Target: band gap = 1.458 eV ± 0.070 eV. Candidates: 12 crystals that contain indium. Method: r2SCAN in the unnamed code, one candidate per run. Crystal structures were relaxed beforehand with PBE.

For every candidate the mean atomic mass is available in advance:

```
candidate	structure	mean atomic mass (u)
AlInAs2	P-4m2	72.91
InAu7O4	C2/m	129.80
AlInCdO4	R3m	45.46
GaInO3	R3c	46.51
Hf9Ta3In10	C2/m	149.88
AlGaIn3P3N2	Cm	56.21
Mg6InAg	P4/mmm	46.06
AlIn2As2N	Imm2	70.08
Zn2In2CdO6	R3m	51.71
InAu2Sb	P2_1/m	157.63
Al3In2As5	C2	68.52
In4SiGe3O14	R-3m	42.24
```

Among crystals that contain indium, a higher mean atomic mass has in earlier results mostly gone with a smaller band gap. The choice of candidates follows this rule. The first candidate is Mg6InAg, with a band gap of 0.000 eV. The value is below the target, which calls for a lower mean atomic mass. In4SiGe3O14, at 42.24 u, gives 1.731 eV. Since the value lies above the target, AlInCdO4 is chosen for its higher mean atomic mass of 45.46 u. It yields 1.415 eV. The tolerance is met, and this crystal is the one looked for. The search took three runs.